**Which of the crystals that contain phosphorus has the wanted minimum direct gap**

Which of 9 crystals that contain phosphorus has a minimum direct gap of 1.09 eV, within 0.05 eV? The minimum direct gap is calculated for one candidate at a time with HSE03 in VASP. Before these calculations, the structures had been relaxed with PBEsol, which is a different method.

We already know the mean atomic mass of each candidate. These values are listed here.

```
candidate         mean atomic mass (u)
VPO5 (C2/c)                       23.1
Ga3Sb2P (Imm2)                    80.6
Al2Ga5As6P (R3m)                  63.1
AlIn3As3P (P3m1)                  78.4
Al7SbAs5P (R3m)                   51.2
VPO5 (P4/n)                       23.1
In3SbAsP (Imm2)                   95.4
P2Se5 (Fdd2)                      65.3
B2PN (Pmc2_1)                     16.7
```

Earlier results for crystals that contain phosphorus show that those with a higher mean atomic mass mostly have a smaller minimum direct gap. This rule guides the choice of the next candidate.

The first calculation is for Al7SbAs5P and gives 1.31 eV. To lower the result, we choose a higher mean atomic mass. The candidate Al2Ga5As6P (63.1 u) gives 1.59 eV. Here the rule of thumb fails. The result for Al2Ga5As6P moved away from the target, so the mean atomic mass is not the whole story. We keep searching. To lower the result, we choose a higher mean atomic mass. The candidate AlIn3As3P (78.4 u) gives 0.92 eV. This is too low, so the next candidate should have a lower mean atomic mass. We take P2Se5, whose mean atomic mass is 65.3 u. It gives 1.09 eV. The value is within the tolerance. This crystal is therefore the one sought, and the search ends after four runs.